This section seeks the thickness of a film with (10-10) faces that brings the minimum direct gap of AlAs (wurtzite) to 2.92 eV, within 0.03 eV. The calculations are done with GLLB-SC in GPAW 26.7.0. Prior to the calculations reported here, each structure was relaxed with PBE. Within this work, runs are possible at 3.5, 7, 10.5 and 14 Å and at no other settings.

Starting at 14 Å, the calculation gives 2.86 eV. Because the opening run already used the outermost setting and came out too low, the search could move in one direction only. The next run used 10.5 Å, with the result 2.93 eV. With this value inside the tolerance, the search is complete after two runs.